Of 12 crystals that contain silver, we looked for one with a maximum zone-centre phonon frequency without LO shift of 301.85 cm⁻¹ to within 8.00 cm⁻¹, calculating the maximum zone-centre phonon frequency without LO shift with PET-OMat-S in UPET for one candidate at a time. The volume per atom of each candidate was known from earlier calculations:

```
candidate	volume per atom (Å³)
Cu3Ag3Sn2 (Amm2)	17.2
Co4NiAg2Pt (P4/mmm)	13.4
Al3Ni2Ag (P2/m)	13.7
Ag2AuSn (P3m1)	20.1
LiAg2 (CdI2 type)	16.9
Al2NiAg (P-6m2)	14.6
Nb5Ag3 (C2/m)	18.2
InCu3AgBi (P-6m2)	18.5
CdNi2Ag2Ge (P-6m2)	15.4
K3NaAg8 (P3m1)	24.2
AlAg (WC type)	16.8
ScZr2AgO6 (I-42m)	12.8
```

Among crystals that contain silver, earlier results had shown that the maximum zone-centre phonon frequency without LO shift was mostly lower where the volume per atom was larger. We used this to pick candidates.

1. The first candidate was K3NaAg8, with a maximum zone-centre phonon frequency without LO shift of 152.33 cm⁻¹.
2. The result was below the target, so InCu3AgBi came next, at a smaller volume per atom of 18.5 Å³. It gave 169.25 cm⁻¹.
3. Too low: the next choice was CdNi2Ag2Ge, whose volume per atom was smaller at 15.4 Å³. The result was 224.72 cm⁻¹.
4. The value fell short of the target, so we moved to a smaller volume per atom and took Al3Ni2Ag (13.7 Å³), which gave 335.06 cm⁻¹.
5. A linear estimate from the last two results gave a volume per atom of about 14.2 Å³. The closest remaining candidate was Al2NiAg (14.6 Å³), which gave 304.67 cm⁻¹.

It met the target of 301.85 cm⁻¹, so no further crystals were examined.